**KMgF3 (cubic perovskite): the biaxial strain in the (110) plane needed for a wanted mean nearest-neighbour distance**

Question: what biaxial strain in the (110) plane gives KMgF3 (cubic perovskite) a mean nearest-neighbour distance of 2.175 Å, within 0.001 Å? The runs below use PBE as implemented in VASP 6.6.1. Runs are available at -1, -0.5, 0, +0.5 and +1 % and at no other settings.

The first run, at 0 %, gives 2.191 Å. The value so far is too high. Since stretching a crystal usually moves its atoms apart, I moved to -1 %, which gives 2.175 Å. That is within the tolerance, so the search ends here.